This section identifies which of 15 crystals of space group Cm reaches an estimated Vickers hardness of 6.49 GPa to within 0.10 GPa. Each candidate is calculated in turn with MACE-MPA-0+D3(BJ) in MACE.

Earlier calculations give the bulk modulus for every candidate, as listed in the following table.

| candidate | bulk modulus (GPa) |
|---|---|
| AlIn5P2N4 | 102 |
| AlGa3In2Sb6 | 52 |
| In3AsPN | 76 |
| Ga2InSb2As | 51 |
| GaIn4Sb3As2 | 49 |
| Al6GaP7 | 99 |
| Ga6AsP5 | 84 |
| Al3Ga3SbAs5 | 75 |
| Al6Sb5P | 63 |
| In6SbAs2P3 | 62 |
| Ga3In2As5 | 62 |
| Ga2In4Sb3P3 | 57 |
| Al3In3Sb3As2P | 59 |
| Ga5InAs5P | 73 |
| Ga3In3AsP5 | 74 |

Earlier results for crystals of space group Cm show that those with a higher bulk modulus mostly have a higher estimated Vickers hardness. This guides the choice of candidates. The first candidate is AlGa3In2Sb6, with a calculated estimated Vickers hardness of 3.52 GPa. Since the result falls short of the target, the next candidate has a higher bulk modulus. This is Al6GaP7 (99 GPa), which gives 6.52 GPa. This crystal meets the target, and no further candidates are examined.